**Matching a wanted mean nearest-neighbour distance among crystals that contain silicon**

We look among 12 crystals that contain silicon for a mean nearest-neighbour distance of 2.69 Å, within 0.03 Å. The mean nearest-neighbour distance is computed for a single candidate at a time, using r2SCAN in the unnamed plane-wave code.

One property is known from the start: the mean atomic mass. The table lists it for every candidate.

| candidate | mean atomic mass (u) |
|---|---|
| Si4SnC5 (Cm) | 29.1 |
| Ta2Si (CdI2 type) | 130.0 |
| NbAlSiGeO8 (I-4m2) | 29.0 |
| Ti4Al3Si5 (Cm) | 34.4 |
| TaSiGe (I4mm) | 93.9 |
| HfSi5N8 (R-3m) | 30.8 |
| Si4Ge3Pb4C5 (Pm) | 76.2 |
| Si2Ge2SnC (I-4m2) | 55.4 |
| TaSiSb (P4/nmm) | 110.3 |
| SiO2 (fluorite) | 20.0 |
| Ta2NbWSi4 (Pmm2) | 93.9 |
| VMoSiGe3 (Cm) | 65.5 |

Earlier results give a useful hint, at least for crystals that contain silicon. The mean atomic masses and mean nearest-neighbour distances mostly move together. So a candidate with a higher mean atomic mass likely has a larger mean nearest-neighbour distance.

First up is Si2Ge2SnC, with a mean nearest-neighbour distance of 2.25 Å. That falls short. Next is TaSiGe, whose mean atomic mass is higher at 93.9 u. The calculation yields 2.72 Å. That matches the target of 2.69 Å. The search ends here, after two runs.